# AgO (P4_2/mmc): adjusting biaxial strain in the (001) plane to reach a chosen Fermi velocity

We determine the biaxial strain in the (001) plane for which the Fermi velocity of AgO (P4_2/mmc) equals 3.671 ×10⁵ m/s within 0.009 ×10⁵ m/s, and we do so by running PBEsol calculations in VASP. Only the settings -0.75, 0, +0.75 and +1.5 % are open to us for calculations.

At 0 %, our first run yields 3.613 ×10⁵ m/s. Because the result is too low and one run gives no direction, we add a run at +0.75 %, which yields 3.672 ×10⁵ m/s. Since the value is within the tolerance, the search ends.